I tried to identify which of 13 crystals of space group Immm has a Debye temperature matching 424 K within 20 K. For this I ran PBE calculations in the unnamed code, one candidate at a time.

The table below lists the volume per atom of each candidate, taken from earlier calculations.

| candidate | volume per atom (Å³) |
|---|---|
| Sn3Se2S | 26.850 |
| Sc3Ga2N5 | 10.812 |
| Ge3Se2S | 21.831 |
| GeSnO4 | 11.179 |
| SiGeSn2O8 | 10.660 |
| Si3SnO8 | 9.167 |
| NaLi5MnCl8 | 19.562 |
| Zr2HfO6 | 11.118 |
| TiVW2O8 | 10.943 |
| CdPb2TeSe2 | 29.495 |
| YSc2In2N5 | 12.799 |
| TaNbCoRu5 | 14.381 |
| Sc3Al2N5 | 10.329 |

Earlier results for crystals of space group Immm show that those with a larger volume per atom mostly have a lower Debye temperature. I used this to guide my choice. For YSc2In2N5, the first candidate, I got a Debye temperature of 591 K. Since the result was above the target, I moved to a larger volume per atom and tried NaLi5MnCl8 (19.562 Å³), which gave 312 K. The value was too low. I therefore picked TaNbCoRu5, with a smaller volume per atom of 14.381 Å³, and got 438 K. This crystal is the one I was looking for, so the search ended there.